The task is to pick from 11 crystals that contain palladium one whose effective electron mass is 0.18 mₑ, to within 0.03 mₑ. I run r2SCAN calculations in VASP for one candidate after another.

Here is the band gap of each candidate as known from earlier calculations.

```
candidate              band gap (eV)
Cs2PdF6 (Fm-3m)                  2.7
Ba3CaPd2O6 (C2)                  0.7
Rb2PdC2 (P-3m1)                  1.7
ScPdP (half-Heusler)             0.7
Nb2Pd3Se8 (Pbam)                 0.7
Rb4Ni3Pd3S8 (C2)                 1.1
PdP2 (C2/c)                      0.6
Cs2Pd2PtSe4 (Fmmm)               1.2
Zr3TiPd4Sn4 (P-43m)              0.6
HfPdSi (half-Heusler)            0.8
TiPdGe (half-Heusler)            0.8
```

I choose using a trend from earlier results for crystals that contain palladium: where the band gap is larger, the effective electron mass is mostly larger as well.

1. I start with HfPdSi, whose effective electron mass comes out as 0.68 mₑ.
2. The value is too high, so the next candidate is PdP2, with a smaller band gap of 0.6 eV. It yields 0.19 mₑ.

This crystal is the answer, and I need no further candidates.